**Searching crystals that contain arsenic for a target minimum direct gap**

Among 12 crystals that contain arsenic, I look for a minimum direct gap of 1.43 eV within 0.04 eV. Each candidate is calculated in turn with LDA in Elk. The geometries come from an earlier relaxation with r2SCAN, not from the method used for the properties. Below, the candidates are listed with their mean atomic mass, which is already known.

| candidate | structure | mean atomic mass (u) |
|---|---|---|
| Al3InAs4 | P-43m | 61.9 |
| AlAs | zinc blende | 51.0 |
| Tl3AsSe3 | R3m | 132.1 |
| AlInAsP | Pmm2 | 61.9 |
| Al3SbAs2 | P3m1 | 58.8 |
| GaAs | zinc blende | 72.3 |
| Al4AsP3 | I-42m | 34.5 |
| GaBAs2 | P-4m2 | 57.6 |
| AlGa2As2P | P3m1 | 57.9 |
| Al2AsP | P-4m2 | 40.0 |
| Ga4AsP3 | P-43m | 55.8 |
| Al3AsP2 | Imm2 | 36.3 |

Among crystals that contain arsenic, a higher mean atomic mass has mostly gone with a smaller minimum direct gap in earlier results, and I rely on this to choose among the candidates.

I begin with AlInAsP and find a minimum direct gap of 0.87 eV. The value lies below the target, so I select Al4AsP3, with a lower mean atomic mass of 34.5 u. I find 1.42 eV. The value agrees with 1.43 eV within the tolerance, so this crystal is the answer to the search.